Question: what biaxial strain in the (010) plane gives Ga5As2P3 (C2) a volume per atom of 21.74 Å³, within 0.02 Å³? The runs below use CHGNet 0.3.0 as implemented in the chgnet package. Runs are available at -3, -2, -1 and 0 % and at no other settings.

I start at -2 % and obtain 21.61 Å³. Result so far: too low. It is known that stretching a crystal usually gives it more volume, which points to -1 %. That run gives 21.74 Å³. It matches the target of 21.74 Å³ within the tolerance. Search complete.